**Progress on matching a set transverse speed of sound among crystals that contain silicon**

We have been working through 10 crystals that contain silicon to find one with a transverse speed of sound of 2.79 km/s, within 0.06 km/s, by calculating the transverse speed of sound of each candidate in turn with PET-OMat-S+D3(BJ) in UPET 0.3.1.

The table below lists the volume per atom of the candidates, taken from calculations carried out earlier.

| candidate | structure | volume per atom (Å³) |
|---|---|---|
| Si6GeSn5 | P3m1 | 26.217 |
| Si2Ge3SnN8 | Pm | 12.380 |
| Zr3Si3N8 | R3 | 11.711 |
| Si5SnN8 | Pm | 11.292 |
| Hf3Si3N8 | R-3m | 10.720 |
| Mg3SiSn2N6 | P31m | 12.811 |
| SrCa2MgSi2 | Pmc2_1 | 25.517 |
| Hf3Si3P8 | C2 | 19.261 |
| WMoSi4 | P2 | 13.121 |
| Y2Ni2SiTe | R3m | 19.304 |

The selection was guided by the trend seen earlier for crystals that contain silicon, in which a larger volume per atom mostly comes with a lower transverse speed of sound.

Our starting point was WMoSi4, for which the calculation gave 4.21 km/s.

With the value above the target, we moved to SrCa2MgSi2, whose volume per atom of 25.517 Å³ is larger, and found 3.14 km/s.

This is too high, so we turned next to a crystal with a larger volume per atom, namely Si6GeSn5, whose volume per atom is 26.217 Å³. It gave 2.79 km/s.

With this result the sought crystal had been found, and no further candidates were examined.